Among 11 crystals of space group P-62m, we look for a density of 0.8 g/cm³ with a tolerance of 0.2 g/cm³. The density of each candidate is calculated with PBE in VASP 6.6.1, one at a time. The table below lists the mean atomic mass of each candidate, which is already known.

| candidate | mean atomic mass (u) |
|---|---|
| LaAl3N2 | 41.3 |
| Mg3Zr2CuSi3 | 44.8 |
| NbH | 47.0 |
| Al2InN3 | 35.1 |
| TiSe3 | 71.2 |
| CsB3N3 | 29.6 |
| Li3H2 | 4.6 |
| Co2W | 100.6 |
| TiH5 | 8.8 |
| RbAg4 | 103.4 |
| InSe5 | 84.9 |

The choice is guided by earlier results for crystals of space group P-62m. In these, the crystals with a higher mean atomic mass mostly also have a higher density.

Starting with InSe5, we obtain 5.9 g/cm³.

To lower the result, we choose a lower mean atomic mass. The candidate CsB3N3 (29.6 u) gives 2.9 g/cm³.

The result is above the target. The next choice is a crystal with a lower mean atomic mass: TiH5, at 8.8 u. It gives 2.8 g/cm³.

Too high. Following the rule of thumb, we pick Li3H2, with a lower mean atomic mass of 4.6 u. The result is 0.7 g/cm³.

No further crystals need to be checked, because this result is within the tolerance. This crystal is the one that was looked for.